To find the pressure that brings the mean nearest-neighbour distance of Ta3SbO10 (P4mm) to 1.8658 Å (within 0.0020 Å), a series of PET-MAD-S 1.6 calculations was run in UPET 0.3.1. Only the following settings can be checked: 0, 3, 6 and 9 GPa.

Run 1 was made at 0 GPa and gave 1.9006 Å. Current result: too high. It is known that pressure usually brings the atoms closer together. That points to 3 GPa, which gives 1.8876 Å. Drawing a straight line through the last two results puts the target near 8.0 GPa. At 9 GPa, the nearest setting available, the result is 1.8652 Å. That is within tolerance of the target, so the search stops here.